Which of 10 crystals of space group P3m1 has a minimum direct gap of 1.45 eV, within 0.06 eV? The minimum direct gap is calculated with HSE06+D3(BJ) in VASP, one candidate at a time. Structures come from a prior relaxation with PBEsol. For guidance, the mean atomic mass of each candidate is given here.

<table>
<tr><th>candidate</th><th>mean atomic mass (u)</th></tr>
<tr><td>Zn2Cd2SeS3</td><td>66.34</td></tr>
<tr><td>MgZnSeS</td><td>50.18</td></tr>
<tr><td>Al2Ga3InP6</td><td>46.98</td></tr>
<tr><td>Al2Ga3InAs6</td><td>68.96</td></tr>
<tr><td>AlGa2InSb4</td><td>96.04</td></tr>
<tr><td>Al2Ga3InN6</td><td>38.50</td></tr>
<tr><td>AlGa5As6</td><td>68.76</td></tr>
<tr><td>In2AsP</td><td>83.88</td></tr>
<tr><td>Zn2Hg2SeS3</td><td>88.39</td></tr>
<tr><td>Al2Ga3InSb6</td><td>92.38</td></tr>
</table>

In earlier results for crystals of space group P3m1, those with a higher mean atomic mass mostly have a smaller minimum direct gap. The choice of candidate follows this trend. First calculated is Al2Ga3InAs6: 1.11 eV. A lower mean atomic mass should raise the result, so Zn2Cd2SeS3 (66.34 u) follows and gives 1.86 eV. This is too high, so the next candidate has a higher mean atomic mass: AlGa5As6, at 68.76 u. It gives 1.42 eV. This crystal fits the target, and no further candidates are needed.